Tuning the band gap of Si2GeSn3N8 (Pm) through the share of Sn replaced by Zr

At which share of Sn replaced by Zr does the band gap of Si2GeSn3N8 (Pm) reach 1.31 eV, within 0.03 eV? Calculations with AM05 in Quantum ESPRESSO are used to find out. All structures had been relaxed with PBE before these calculations. Runs can be performed at 0, 33.3, 66.7 and 100 % and at no other settings.

Starting at 66.7 %, the calculation returns 1.74 eV. This is too high, and one run does not show which direction to take. A second run at 0 % gives 1.21 eV.

With the target between the values at 0 % and 66.7 %, the search moves to 33.3 %, which gives 1.29 eV. With the target at 1.31 eV, the result falls within the tolerance. The search therefore stops. Interpolation between the runs gives about 34.8 % for a value of exactly 1.31 eV.